The question is this. Which of 16 crystals that contain niobium has a mean nearest-neighbour distance of 2.637 Å, within 0.020 Å? The mean nearest-neighbour distance is calculated for one candidate at a time, with PBE+D3(BJ) in VASP 6.6.1.

Below, the candidates appear with their known mean atomic mass.

| candidate | mean atomic mass (u) |
|---|---|
| Nb3MoTe3Se2S3 (Pm) | 84 |
| ScNbAs2Cl2 (P-6m2) | 60 |
| LuNbS6 (Pm) | 58 |
| NbVSe4 (P-6m2) | 77 |
| Nb2PdSe3S3 (Cm) | 69 |
| NbWSe3S (P3m1) | 91 |
| NbSn2Se3S3 (P3m1) | 74 |
| YNbTe2Se2 (P-6m2) | 99 |
| ScNbP2Cl2 (Pm) | 45 |
| NbMoSe4 (Cm) | 84 |
| Nb4Te3Se5 (P3m1) | 96 |
| NbBi2SbF2 (P-6m2) | 112 |
| TaNbW2Se4S4 (P-6m2) | 90 |
| NbRe3Se4S4 (P3m1) | 91 |
| HfNbGe2O8 (Pmm2) | 45 |
| NbGaTe4 (P2/m) | 112 |

We draw on earlier results for crystals that contain niobium. In these, a higher mean atomic mass usually comes with a larger mean nearest-neighbour distance. The search is guided accordingly. A first calculation, for Nb2PdSe3S3, gives a mean nearest-neighbour distance of 2.459 Å. The result lies below the target. We therefore turn to a crystal with a higher mean atomic mass: Nb3MoTe3Se2S3, at 84 u. Its value is 2.545 Å. A straight line through the two latest results suggests a mean atomic mass of about 100 u. Since YNbTe2Se2 lies nearest, at 99 u, it is calculated next. The value is 2.811 Å. A straight line through the last two results puts the target at a mean atomic mass of about 89 u. Of the remaining candidates, TaNbW2Se4S4 comes nearest, at 90 u. It gives 2.501 Å. Drawing a straight line through the last two points, we expect the target at a mean atomic mass of roughly 94 u. We take Nb4Te3Se5 (96 u), the nearest remaining. The result is 2.642 Å. This is the crystal we were looking for.